Using Quantum ESPRESSO with PBEsol, we search for the share of Se replaced by N at which ScSe (rock salt) has a density of 5.089 g/cm³, to within 0.040 g/cm³. Runs can be done at 0, 25, 50, 75 and 100 %, but not at any setting in between or beyond.

At 50 %, the first result is 4.887 g/cm³.

The value is below the target, but one run alone cannot tell us which way to move. A second run at 100 % gives 4.399 g/cm³.

A linear estimate from the last two runs points to about 29 %. We use 25 %, the nearest setting we can run, and obtain 5.074 g/cm³.

That meets the target of 5.089 g/cm³. The search is complete after three runs.